**Screening crystals that contain boron by volume per atom**

The target is a volume per atom of 13.76 Å³, with a tolerance of 0.40 Å³, among 15 crystals that contain boron. Each candidate is calculated separately with PBE in VASP.

Every candidate has a known mean atomic mass, shown in the following table.

| candidate | structure | mean atomic mass (u) |
|---|---|---|
| Al3InBP5 | Cm | 36.14 |
| Fe2Mo4B | Fd-3m | 72.33 |
| ScAl4BN6 | P3m1 | 20.64 |
| Dy2Ni3B6 | Cmmm | 51.45 |
| In3B3AsN5 | P3m1 | 43.49 |
| In4BAs4P | I4mm | 80.08 |
| DyMn3CoB | P6/mmm | 66.18 |
| Y3Mn13B2 | C222 | 55.70 |
| MgTiB2O6 | R-3 | 18.98 |
| YCr4B4 | Ccce | 37.79 |
| Er5Co3B | P6_3/mcm | 113.77 |
| AlNiBN | P4/nmm | 27.62 |
| Fe22WB6 | F-43m | 50.94 |
| AlB2N3 | R3 | 15.10 |
| Tb3VB5C2 | Cmcm | 55.07 |

Among crystals that contain boron, a higher mean atomic mass has mostly gone with a larger volume per atom in earlier results, so the next candidate is chosen accordingly. The first candidate is YCr4B4, with a volume per atom of 10.78 Å³. That is too low, so the next pick has a higher mean atomic mass: Y3Mn13B2, with 55.70 u. It gives 13.72 Å³. With this result inside the tolerance, the search is complete after two runs.